# Screening crystals of space group P-3m1 for a target volume per atom

The search covers 11 crystals of space group P-3m1, and ends when a candidate with a volume per atom of 27.50 Å³, within 0.60 Å³, is found. Each PBE calculation is done in GPAW.

The table below gives the known mean atomic mass of every candidate.

```
candidate	mean atomic mass (u)
VMnBi2	130.96
NiIr2Si6	67.96
CaV2As2	58.36
Cr2TeSe	77.64
ZrHf2C3	80.71
Ba3SrNb2O9	55.29
Ba3CaMn4O12	43.19
Sn3TeS2	91.31
Nb8Al2C3N3	54.70
Nb2BiAsS4	74.74
Cs3Bi2Br9	109.70
```

The choice is guided by earlier results for crystals of space group P-3m1: in these, the volume per atom is mostly larger where the mean atomic mass is higher.

The first candidate is Ba3CaMn4O12, with a volume per atom of 12.82 Å³.

The result falls short of the target, so a crystal with a higher mean atomic mass is needed. Sn3TeS2, with 91.31 u, gives 27.25 Å³.

This is the crystal that matches 27.50 Å³, so the search finishes here.